### Search among crystals that contain sulfur for a target mean nearest-neighbour distance

The aim was to find which of 9 crystals that contain sulfur had a mean nearest-neighbour distance of 2.2655 Å, within 0.0200 Å. The mean nearest-neighbour distance was calculated for one candidate at a time with PET-OMat-S in UPET. Known values of the mean atomic mass for the candidates were as follows:

```
candidate        structure  mean atomic mass (u)
FeCu2GeS4            I-42m                 47.98
Hg6Se5S               P3m1                135.87
MgPb4SeS4               Cm                106.03
MgS2                  Pa-3                 29.48
InAgTeS         I2_12_12_1                 95.59
MgHgS2                 R3m                 72.25
CaGe4S5             I4/mmm                 49.09
Zn3Cd3Te2Se2S2          Pm                 84.22
ZnCu2SnTeSe2S           P1                 78.60
```

The choice was guided by earlier results for crystals that contain sulfur, in which a higher mean atomic mass mostly went with a larger mean nearest-neighbour distance. The calculation for MgHgS2, taken first, gave 2.5025 Å. Too high, so the search moved to a lower mean atomic mass, choosing MgS2 at 29.48 u. It gave 2.2702 Å. This was the crystal that was sought, and the search stopped after two runs.